The search runs over 13 crystals of two elements. The target volume per atom is 41.69 Å³, within 0.50 Å³. One candidate at a time gets a PBE calculation in VASP. We do know the mean atomic mass of every candidate. The table lists it:

```
candidate  structure  mean atomic mass (u)
SbSe2       fluorite                 93.23
Sn3Sb2         P-3m1                119.93
NaSc3         P4/mmm                 39.46
Si4Ge3            R3                 47.18
InSb3           R-3m                120.03
BeAl3          P-6m2                 22.49
Ca2Se         I4/mmm                 53.04
Na2Pd          P-3m1                 50.80
SrCl       CsCl type                 61.54
Na3Te2          R-3m                 64.83
Cs2Ta         P6/mmm                148.92
ScAl3         I4/mmm                 31.48
GaSb4          P-43m                111.35
```

Earlier results give us a hint for crystals of two elements. Those with a higher mean atomic mass mostly have a larger volume per atom as well. We let this guide the choice.

We start with Ca2Se. The result is 29.84 Å³.

Below target. We go to Sn3Sb2, with its higher mean atomic mass of 119.93 u, and get 31.48 Å³.

Too low. We move to Cs2Ta, whose mean atomic mass is higher at 148.92 u. That gives 41.76 Å³.

This is close enough to 41.69 Å³. So this crystal is the one we wanted.